Finding the pressure that gives InTe (rock salt) the wanted change in volume per atom

The question here is what pressure brings the change in volume per atom of InTe (rock salt) to −8.0 %, to within 0.4 %. Calculations with PBE in SIESTA answer it. For this check, the available settings are 2, 4, 6 and 8 GPa, so the answer has to come from one of those.

Run 1 at 8 GPa comes out at −12.9 %.

First run: an extreme setting, and the value is too low. There is nothing further out in that direction, so the search moves the other way. 4 GPa gives −7.8 %.

Good enough. The search ends here, after two runs in total.

Interpolated, the setting for exactly −8.0 % is about 4.16 GPa.